The aim of this experiment is to find the share of Si replaced by Ge at which CoAgSi2 (Pmc2_1) has a formation energy of -0.165 eV/atom, with a tolerance of 0.006 eV/atom. The runs use PBEsol in GPAW. Calculations are available only at the following settings: 0, 25, 50, 75 and 100 %.

A first calculation at 100 % returns -0.072 eV/atom. The value obtained at the extreme setting used first is too high. This leaves only the settings on one side to be examined, beginning with 50 %, for which the calculation gives -0.137 eV/atom. A straight line through the last two runs reaches the target at about 28 %. The nearest available setting is 25 %, which gives -0.161 eV/atom. The deviation from the target is now within the tolerance. The search therefore ends after three runs.